On the pressure required for a given lattice parameter a in Co8Si3Ge5 (R3)

The aim is to find the pressure at which Co8Si3Ge5 (R3) has a lattice parameter a of 6.311 Å, to within 0.005 Å. Calculations were carried out with PET-MAD-S 1.6 in UPET. The setting may take the values 0, 3, 6 and 9 GPa and no others.

A first calculation at 0 GPa gives a value of 6.348 Å. So far the value is too high. It is known that pressure usually shortens the lattice parameters. The search therefore continues with 6 GPa, and the result is 6.281 Å.

A linear estimate from the last two results places the target near 3.3 GPa, so the next run is made at 3 GPa, yielding 6.313 Å. This value meets the target within the tolerance, and the search is therefore complete.

The runs described above are listed below in the order in which they were carried out.

| pressure (GPa) | a (Å) |
|---|---|
| 0 | 6.348 |
| 6 | 6.281 |
| 3 | 6.313 |